We are looking for a crystal among 12 crystals of space group R-3m whose elastic constant C11 is 69.2 GPa to within 3.0 GPa. The elastic constant C11 is calculated for one candidate after another, using vdW-DF-cx in SIESTA 5.4.2.

Earlier calculations already give the mean nearest-neighbour distance of each candidate, as listed in the following table.

```
candidate  mean nearest-neighbour distance (Å)
Pb2SeS                                  3.0142
Ba2CuO2F                                2.2413
Sb2S3                                   2.7438
GaS                                     2.3676
Sn2SeS                                  2.9451
ScInN2                                  2.2736
HgPbTe2                                 3.0949
ScCuSe2                                 2.3863
K5ICl4                                  3.2045
Cd2I3Cl                                 2.8737
SnS2                                    2.6091
CaZnTe2                                 2.9769
```

To choose among the candidates, we relied on a trend seen in earlier results for crystals of space group R-3m: a larger mean nearest-neighbour distance mostly goes with a lower elastic constant C11. We start with ScInN2. Its elastic constant C11 is 375.0 GPa. We need to bring the value down, so the next crystal should have a larger mean nearest-neighbour distance. We pick K5ICl4 (3.2045 Å) and get 27.9 GPa. The last two results define a straight line, which meets the target at a mean nearest-neighbour distance of about 3.0937 Å. Of the remaining candidates, HgPbTe2 with 3.0949 Å is nearest to this, and it gives 68.6 GPa. This is the crystal we were looking for, so the search ends here after three runs.